Calculations with rev-vdW-DF2 (VASP) are used to find the pressure that brings the volume per atom of GaBN2 (P-62m) to 11.506 Å³, within 0.030 Å³. Calculations are available only at the following settings: 0, 0.5, 1 and 2 GPa.

At 2 GPa, the initial calculation yields 10.901 Å³. The result so far is too low. Given that pressure lowers the volume per atom, 1 GPa is chosen next and yields 11.164 Å³. Taking the last two results as linear gives about −0.30 GPa for the target. The nearest available setting is 0 GPa, with 11.500 Å³. The setting 0 GPa yields 11.500 Å³, which satisfies the target of 11.506 Å³. Three runs were needed.